# Biaxial strain in the (0001) plane required for a target mean nearest-neighbour distance of Al4C3 (R-3m)

The biaxial strain in the (0001) plane is sought at which Al4C3 (R-3m) has a mean nearest-neighbour distance of 1.962 Å within 0.002 Å. Each run is an LDA calculation in CP2K. The choice of setting is restricted to -1.5, 0, +1.5 and +3 %.

At 0 %, the first result is 1.941 Å.

Because stretching a crystal usually moves its atoms apart, a value that is too low calls for a move to +1.5 %. That setting gives 1.952 Å.

The last two runs, joined by a straight line, reach the target at about +2.9 %. The run at +3 %, the nearest setting, yields 1.963 Å.

This meets the target within the tolerance, and no further runs are needed.